### Tuning the minimum direct gap of PtSnS4 (P3m1) by biaxial strain in the (0001) plane

I wanted to know at which biaxial strain in the (0001) plane the minimum direct gap of PtSnS4 (P3m1) reaches 1.40 eV, within 0.01 eV. I answered this with calculations using LDA in GPAW 26.7.0. The answer has to come from runs at -0.8, 0, +0.8 and +1.6 %, as I cannot run at any other setting.

A first calculation at 0 % gives 1.35 eV. That is too low, and one run does not show which way to go, so I made a second run at -0.8 %. It gives 1.40 eV. With this result the search is finished, after two runs in total.